Here the biaxial strain in the (110) plane is varied until the volume per atom of NbRh3 (Cu3Au type) lies within 0.060 Å³ of 14.419 Å³. Every run uses r2SCAN-L and the program VASP. We are restricted to the settings -3, -1.5, 0, +1.5 and +3 %, since runs are possible at these and at no others.

Starting at 0 %, the result is 14.710 Å³.

Our value is too high at this stage. Since stretching a crystal usually gives it more volume, the next setting to try is -3 %, and it gives 14.151 Å³.

A straight line through the last two runs reaches the target at about -1.6 %. The nearest available setting is -1.5 %, which gives 14.417 Å³.

This lies within the tolerance, so we are finished after three runs.